Among 11 crystals that contain aluminium, which one reaches a band gap of 2.1 eV within 0.2 eV? The band gap is calculated for a single candidate at a time, using mBJ in VASP 6.6.1. The calculations start from structures that had already been relaxed with PBEsol. For every candidate we already know the mean atomic mass, given in the following table.

<table>
<tr><th>candidate</th><th>mean atomic mass (u)</th></tr>
<tr><td>Al3GaSb4 (Pm)</td><td>79.71</td></tr>
<tr><td>AlAgSeS (Cc)</td><td>61.47</td></tr>
<tr><td>AlGaIn2N4 (R3m)</td><td>47.80</td></tr>
<tr><td>Sc2AlGa3PN5 (P3)</td><td>35.59</td></tr>
<tr><td>AlBN2 (Pmn2_1)</td><td>16.45</td></tr>
<tr><td>YScAl3N5 (Imm2)</td><td>28.48</td></tr>
<tr><td>Al3BP4 (P-43m)</td><td>26.96</td></tr>
<tr><td>AlBAs2 (P-4m2)</td><td>46.91</td></tr>
<tr><td>AlN (rock salt)</td><td>20.49</td></tr>
<tr><td>MgAl2O4 (spinel)</td><td>20.32</td></tr>
<tr><td>Sc2AlInN4 (Pmm2)</td><td>35.97</td></tr>
</table>

For crystals that contain aluminium, earlier results suggest that the band gap is mostly smaller where the mean atomic mass is higher. We let this guide the search.

Starting with AlBAs2, we get 1.3 eV. The result is below the target, so we pick a crystal with a lower mean atomic mass. Sc2AlInN4, at 35.97 u, gives 2.1 eV. With this result inside the tolerance, the search has found its crystal after two runs.